The task is to find, among 13 films that contain tungsten, a crystal with a density of states near the Fermi level of 0.794 states/eV per atom, within 0.020 states/eV per atom. Each candidate is calculated in turn with PBEsol in the unnamed code. Here is the mean nearest-neighbour distance of each candidate, as found in earlier calculations.

| candidate | crystal structure | film | mean nearest-neighbour distance (Å) |
|---|---|---|---|
| Zr3TiW2C6(11-20) | – | 9 Å, Ti at the surface | 2.142 |
| WMo2(010) | C2/m | 8.9 Å | 2.649 |
| YWO4(010) | Cmmm | 10.3 Å | 1.993 |
| Ta5RuW4(110) | P4/mmm | 9.0 Å | 2.691 |
| Ta2NbWMo2(010) | Cmm2 | 4.6 Å | 2.643 |
| TaWMoP3(010) | Amm2 | 6.5 Å | 2.449 |
| Ta8W(100) | I4/mmm | 4.9 Å | 2.697 |
| VW3Si6Ge2(100) | C2/m | 7.9 Å | 2.528 |
| WMoSi3Ge(010) | Amm2 | 6.8 Å | 2.542 |
| WB3(10-10) | R-3m | 4.5 Å | 1.794 |
| TiWO4(010) | Cmmm | 13.7 Å | 1.941 |
| ThWB4(010) | Cmmm | 4.8 Å | 2.036 |
| Rh2WO6(001) | P4_2/mnm | 13.5 Å | 1.922 |

In earlier results for films that contain tungsten, mean nearest-neighbour distance and density of states near the Fermi level mostly rise together: a larger mean nearest-neighbour distance tends to mean a higher density of states near the Fermi level. We start with TiWO4(010), whose density of states near the Fermi level comes out as 0.622 states/eV per atom. Too low. We move to Zr3TiW2C6(11-20), whose mean nearest-neighbour distance is larger at 2.142 Å, and get 0.380 states/eV per atom. The result for Zr3TiW2C6(11-20) moved away from the target, against the rule of thumb, so the mean nearest-neighbour distance is not all that counts. The search goes on. Since the result is below the target, we pick a crystal with a larger mean nearest-neighbour distance, namely Ta5RuW4(110) (2.691 Å). It gives 0.787 states/eV per atom. That matches the target of 0.794 states/eV per atom, so this is the crystal we were looking for, found after three runs.